Calculations with PBE, run in VASP, were used to find the pressure that brings the volume per atom of AlHO2 (Pmn2_1) to 7.150 Å³, allowing a deviation of 0.020 Å³. Calculations for this entry are available only at 0, 2.5, 5 and 10 GPa.

The opening run is made at 0 GPa and comes out at 7.255 Å³.

The value so far is too high, and since pressure lowers the volume per atom, the next setting to try is 2.5 GPa, which gives 7.142 Å³.

The value is close enough to the target of 7.150 Å³, which ends the search after two runs.

Between the runs, the value should pass through exactly 7.150 Å³ at about 2.32 GPa.